Finding the biaxial strain in the (10-10) plane that gives ZnHgS2 (P3m1) a target minimum direct gap

Which biaxial strain in the (10-10) plane gives ZnHgS2 (P3m1) a minimum direct gap of 0.549 eV, within 0.005 eV? We address this with PBE+D3(BJ) calculations in SIESTA 5.4.2. Calculations are available only at -1, -0.5, 0, +0.5 and +1 %.

The initial setting is 0 %. It yields 0.595 eV. The first value is too high. To learn which way to move, we run at -1 %. This gives 0.607 eV. The change moved away from the target. The next run is on the opposite side, at +1 %. This yields 0.507 eV. The results at 0 % and +1 % bracket the target. The next run uses +0.5 %, between the two. This yields 0.551 eV. This is within the tolerance, so no further run is needed. By interpolation, the setting for exactly 0.549 eV is about +0.523 %.